Finding the thickness of a film with (110) faces that gives HgTe (zinc blende) a chosen electron affinity

At which thickness of a film with (110) faces does the electron affinity of HgTe (zinc blende) reach 4.441 eV, within 0.040 eV? We answer this with PBEsol calculations in Quantum ESPRESSO. We can run the calculation only at 4.6, 6.9, 9.2 and 11.5 Å.

The search opens with a run at 9.2 Å. It yields 4.291 eV. We are below the target but cannot yet tell which way to move, so we calculate at 4.6 Å as well. This gives 3.716 eV.

Since the last change leads the wrong way, the next run goes to 11.5 Å on the other side. It yields 4.468 eV. Here the result reaches the target of 4.441 eV within the tolerance, and the search ends.